Runs with PBEsol in GPAW 26.7.0 are made on 9 films with (11-20) faces, one candidate at a time, to find one with a surface energy of 1.2 J/m² to within 0.1 J/m². For each candidate, the mean nearest-neighbour distance from previous calculations is listed below.

| candidate | crystal structure | film | mean nearest-neighbour distance (Å) |
|---|---|---|---|
| Zn2HgTe2Se(11-20) | P3m1 | 6.4 Å | 2.5465 |
| LiAlS2(11-20) | P3m1 | 7.5 Å | 2.2331 |
| Al2TeC(11-20) | R3m | 9.0 Å | 2.1038 |
| MgZnHgS3(11-20) | P3m1 | 4.0 Å | 2.2856 |
| Tl3AsSe3(11-20) | R3m | 4.9 Å | 2.6554 |
| Ti2Pt2SiGe(11-20) | R3m | 6.2 Å | 2.4721 |
| Ge5C(11-20) | P3m1 | 7.5 Å | 2.2160 |
| MoC(11-20) | WC type | 10.1 Å | 2.1226 |
| SiC(11-20) | P3m1 | 9.3 Å | 1.7366 |

As a guide: in earlier results for films with (11-20) faces, a larger mean nearest-neighbour distance usually came with a lower surface energy.

Starting with MgZnHgS3(11-20): 0.3 J/m².

That is too low, so a crystal with a smaller mean nearest-neighbour distance is next: Al2TeC(11-20), whose mean nearest-neighbour distance is 2.1038 Å. It gives 0.5 J/m².

As the result is below the target, the next candidate should have a smaller mean nearest-neighbour distance. SiC(11-20), at 1.7366 Å, comes out at 2.7 J/m².

No match found over three runs. The search rule, taken with the results to date, points to a mean nearest-neighbour distance between 1.7366 Å and 2.1038 Å for the crystal we are after. None of the candidates not yet tried lies in that interval. The closest was Al2TeC(11-20), at 0.5 J/m².